## Picking one of the crystals that contain selenium by its density

The question: which of 14 crystals that contain selenium has a density of 4.81 g/cm³, within 0.30 g/cm³? The density is calculated with LDA in Quantum ESPRESSO, one candidate at a time. The table gives the known mean atomic mass of each candidate:

```
candidate    structure  mean atomic mass (u)
GeSe         rock salt                  75.8
Ca2SeO          P4/mmm                  43.8
WSe2          P6_3/mmc                 113.9
CrAgTeSe           R3m                  91.6
ZnAlGaSe4          I-4                  68.3
PdSe2             Pa-3                  88.1
CdSe       zinc blende                  95.7
Rb5SeCl3         P-62m                  68.1
Re2Te2SeS         P3m1                 123.1
MgPbSeS           Pmm2                  85.6
K2SeO           P6_3mc                  43.3
MgZnSe2         Pmc2_1                  61.9
InTlSe2         I4/mcm                 119.3
Sn3TeSe2         P-3m1                 106.9
```

For crystals that contain selenium, mean atomic mass and density tend to rise together. A higher mean atomic mass mostly means a higher density. This trend steers the search.

We calculate CrAgTeSe first. Its density is 7.03 g/cm³. Too high. The next choice is Rb5SeCl3, whose mean atomic mass is lower, at 68.1 u. Its result is 2.43 g/cm³. Linear estimate from the last two results: mean atomic mass about 80.3 u. Closest remaining candidate GeSe (75.8 u) gives 6.02 g/cm³. The linear estimate from the last two results is a mean atomic mass of about 73.2 u. Among the remaining candidates, ZnAlGaSe4 is nearest, with 68.3 u. The result is 4.99 g/cm³. The target was 4.81 g/cm³. This crystal meets it, so the search stops here.